**Determination of the pressure at which ZrTiGe2O6 (I4mm) attains a target minimum direct gap**

The aim was to find the pressure for which the minimum direct gap of ZrTiGe2O6 (I4mm) equals 2.44 eV to within 0.05 eV. To this end, LDA calculations were run with CP2K 2026.2. Structural relaxation had been performed with PBEsol before the calculations reported here. Calculations can be performed only at the following settings: 0, 5, 10 and 15 GPa.

The search was started at 0 GPa. The result was 2.56 eV. A value above the target was obtained in the first run, which used a setting at one end of the range. The search is therefore continued on the one remaining side, with 10 GPa. The result is 2.17 eV. A straight line through the last two runs reaches the target at about 3.1 GPa. The nearest available setting, 5 GPa, was used next and gave 2.29 eV. No setting reaches the target within the tolerance. The target of 2.44 eV lies between the results for the neighbouring settings 0 GPa and 5 GPa, but neither result is close enough. The closest is obtained with 0 GPa, at 2.56 eV. A straight line between the two results reaches the target at about 2.2 GPa.